Target: a band gap of 1.53 eV within 0.09 eV, among 13 crystals that contain indium. Each candidate was calculated individually with HSE06@PBE using GPAW. Structural relaxation was carried out beforehand with LDA.

The following table lists the known mean atomic mass of each candidate.

\begin{tabular}{lrr}
\hline
candidate & structure & mean atomic mass (u) \\
\hline
Y2InN3 & P-3m1 & 56 \\
Al5InSb6 & P31m & 82 \\
AlGaIn2O6 & P-6m2 & 42 \\
AlGaIn2As2P2 & Pmm2 & 67 \\
Al2GaInN4 & P-42m & 37 \\
Al2GaInS6 & R3 & 43 \\
AlInO3 & R3c & 38 \\
Al3InN4 & Pm-3m & 31 \\
In3BN4 & P3m1 & 51 \\
ZnIn2S4 & spinel & 60 \\
AlInP2 & Pmc2\_1 & 51 \\
In2S3 & Imm2 & 65 \\
AlInS3 & P6\_3/mmc & 48 \\
\hline
\end{tabular}

Earlier results for crystals that contain indium show that those with a higher mean atomic mass mostly have a smaller band gap. This trend guided the choice of candidates.

The calculation for Al2GaInN4, taken first, yields 3.26 eV.

The result is too high. The next candidate, In2S3, has a higher mean atomic mass (65 u) and gives 1.81 eV.

The linear estimate from the last two results is a mean atomic mass of about 70 u. The closest remaining candidate is AlGaIn2As2P2, with 67 u, and it yields 1.66 eV.

To lower the result, a candidate with a higher mean atomic mass was selected: Al5InSb6, with 82 u. It gives 1.48 eV.

The result matches the target of 1.53 eV within the tolerance, so this is the crystal sought.